We want the biaxial strain in the (0001) plane at which the mean nearest-neighbour distance of WN (WC type) comes to 2.1922 Å, give or take 0.0010 Å, and we are finding it with WC in Quantum ESPRESSO. The available settings are 0, +1, +2 and +3 %, and nothing in between can be run.

First up is the run at 0 %, which gives 2.1896 Å. Our current value is too low, and stretching a crystal usually moves its atoms apart. That tells us which side to search, so the next setting was +2 %, giving 2.1998 Å. Since the target falls between what we got at 0 % and at +2 %, the next run is at +1 %, between the two. The result is 2.1944 Å. Between the neighbouring settings 0 % and +1 % lies the target of 2.1922 Å, and neither result lands within the tolerance. The nearest is +1 % at 2.1944 Å. For reference, a straight line through both results hits 2.1922 Å at about +0.5 %.